Finding a target density among crystals of space group Pmm2

We calculate the density of 8 crystals of space group Pmm2 one by one with PBEsol in VASP until one lands within 0.300 g/cm³ of 12.447 g/cm³. The following table gives the mean atomic mass of every candidate.

<table>
<tr><th>candidate</th><th>mean atomic mass (u)</th></tr>
<tr><td>MgGeCS</td><td>35.3</td></tr>
<tr><td>ZrSi4Ge4SnC2</td><td>53.1</td></tr>
<tr><td>Na2AgAuTeSe</td><td>92.9</td></tr>
<tr><td>IrRu3</td><td>123.9</td></tr>
<tr><td>BaCaAu2Si2</td><td>104.6</td></tr>
<tr><td>ZrTi2TaSi8</td><td>49.4</td></tr>
<tr><td>ScZr2AuO6</td><td>52.0</td></tr>
<tr><td>NbPb2SbO6</td><td>72.5</td></tr>
</table>

Earlier results show a trend within crystals of space group Pmm2. A higher mean atomic mass mostly comes with a higher density, which points to the next candidate.

The first calculation, for ZrTi2TaSi8, returns a density of 5.585 g/cm³. That is too low, so the next candidate has a higher mean atomic mass: BaCaAu2Si2, at 104.6 u. It gives 7.164 g/cm³. Too low. The next choice is IrRu3, with a higher mean atomic mass of 123.9 u, and it returns 15.238 g/cm³. After three runs, the search stops with no hit. The rule that guides it points to a mean atomic mass from 104.6 u to 123.9 u, and the remaining candidates all lie outside that window. IrRu3 comes closest, with 15.238 g/cm³.